The target is a mean nearest-neighbour distance of 2.1639 Å, within 0.0300 Å. There are 8 crystals that contain titanium to choose from. Each is calculated in turn with LDA in GPAW. For each candidate, the known mean atomic mass is shown in the table.

| candidate | structure | mean atomic mass (u) |
|---|---|---|
| TiIr3 | Cu3Au type | 156 |
| Ti4H3F5 | P-43m | 24 |
| Ti4CoIr3Sb4 | P-43m | 110 |
| Ti2Se3S | P3m1 | 61 |
| TiVWC | P6_3mc | 74 |
| TiO2 | Pbcn | 27 |
| TiTa2N3 | P-6m2 | 75 |
| TiAl5 | R-3c | 30 |

Earlier results for crystals that contain titanium show a trend. Those with a higher mean atomic mass mostly have a larger mean nearest-neighbour distance. We use this to guide the choice.

TiIr3 is the first candidate. It gives 2.6904 Å. The result is above the target. The next choice is TiTa2N3, with a lower mean atomic mass of 75 u. It gives 2.1657 Å. This crystal is the one we looked for. The search ends here.